Finding the pressure that gives C (diamond) the wanted band gap

The question here is at which pressure the band gap of C (diamond) reaches 4.268 eV, within 0.004 eV. I answer it with calculations using WC in GPAW. All structures had first been relaxed using PBEsol. Runs are possible only at the following settings: 0, 4, 8, 12 and 16 GPa.

At 8 GPa the result is 4.228 eV. That is too low. With one run it is not yet clear which way to go, so a second run is made at 0 GPa. It gives 4.185 eV.

A linear estimate from the last two points puts the target near 15.4 GPa. I run at 16 GPa, the closest setting, and get 4.267 eV. With 4.267 eV at 16 GPa, the target of 4.268 eV is met. The search used three runs.

The table below lists all runs described above, in the order in which they were made.

| pressure (GPa) | band gap (eV) |
|---|---|
| 8 | 4.228 |
| 0 | 4.185 |
| 16 | 4.267 |